Target: a Debye temperature of 443.56 K, within 10.00 K, among 16 crystals of space group C2. Each candidate is calculated in turn with PET-OMAD-S in UPET.

The table lists the volume per atom of the candidates, taken from earlier calculations.

```
candidate	volume per atom (Å³)
Zn2Sn2SbP3	24.13
In2B2SbAs2P	20.06
Ta4AsP3	15.86
K4Na4Si3GeAs8	26.98
Ta3NbP4	15.48
TiNbSi3Ge	14.50
Si8Ge2SnC	19.36
Al2Ga4AsP2N3	15.26
Al2Ga4As3P2N	19.39
TaNbC2	10.99
Si8GeSn3	23.42
Al2GaIn3Sb6	31.65
Sc2BiSbS4	23.36
Nb3AsP2	16.12
YScSi2O7	12.11
ZrHf3Ta2N6	11.06
```

In crystals of space group C2, earlier results link a larger volume per atom mostly to a lower Debye temperature. This trend guides which candidate comes next.

Nb3AsP2 comes first and gives 458.56 K. This is too high, so a crystal with a larger volume per atom is next: Si8Ge2SnC, at 19.36 Å³. It gives 454.22 K. The last two results, joined by a straight line, point to a volume per atom of about 27.32 Å³. The nearest candidate left is K4Na4Si3GeAs8 (26.98 Å³), which gives 189.36 K. A linear estimate from the last two results gives a volume per atom of about 19.67 Å³. The closest remaining candidate, Al2Ga4As3P2N at 19.39 Å³, yields 385.97 K. Search outcome: none found. The rule guiding the search, together with the values obtained so far, points to a volume per atom from 19.36 Å³ to 19.39 Å³. None of the remaining candidates lies in this interval. The nearest value, 454.22 K, was obtained for Si8Ge2SnC.